## Matching a desired mean nearest-neighbour distance within a set of crystals of two elements

In this example we ask which of 9 crystals of two elements has a mean nearest-neighbour distance of 2.6123 Å, within 0.0400 Å. The mean nearest-neighbour distance is calculated for one candidate at a time, using r2SCAN+rVV10 in VASP.

The table below gives the mean atomic mass of each candidate, which is known in advance.

```
candidate   structure  mean atomic mass (u)
HfN         rock salt                    96
SrTe        rock salt                   108
WSb2             Pnnm                   142
CS2            rutile                    25
FeCo        CsCl type                    57
PdO2        CdI2 type                    46
Ag3Pd      Cu3Au type                   108
InSb           P4/nmm                   118
Nb3Al           Pm-3n                    76
```

To choose among the candidates, we can draw on earlier results for crystals of two elements. In these, crystals with a higher mean atomic mass mostly have a larger mean nearest-neighbour distance.

Our starting candidate is SrTe, whose mean nearest-neighbour distance is found to be 3.3392 Å. We are above the target, so we look for a lower mean atomic mass. The choice falls on FeCo, with 57 u, which gives 2.4491 Å. The last two results define a straight line, which reaches the target at a mean atomic mass of approximately 66 u. The remaining candidate nearest to this is Nb3Al, with 76 u, and it gives 2.6748 Å. At this point the search has no crystal to propose. With 2.6123 Å as the goal, the results so far and the rule we followed indicate a mean atomic mass between 57 u and 76 u for the wanted crystal. None of the remaining candidates has a value in that range. For reference, the closest result was that of Nb3Al, at 2.6748 Å.